### Search over strain along [1-100] under uniaxial stress for the target uniaxial stress of Al2PN (P3m1)

Runs with PBE in Quantum ESPRESSO 7.5 determine at which strain along [1-100] under uniaxial stress the uniaxial stress of Al2PN (P3m1) equals 1.77 GPa, within 0.40 GPa. For this question, the workflow performs runs at -2.4, -1.2, +1.2 and +2.4 % and at no intermediate setting.

Starting at +2.4 %, the calculation gives 3.60 GPa.
The current result is too high, and more stretching needs more tensile stress. The next run therefore uses −1.2 % and yields −1.90 GPa.
The last two runs, joined by a straight line, point to roughly +1.2 %. At +1.2 %, the nearest available setting, the result is 1.82 GPa.
This lies within the tolerance of the target, so the search ends here.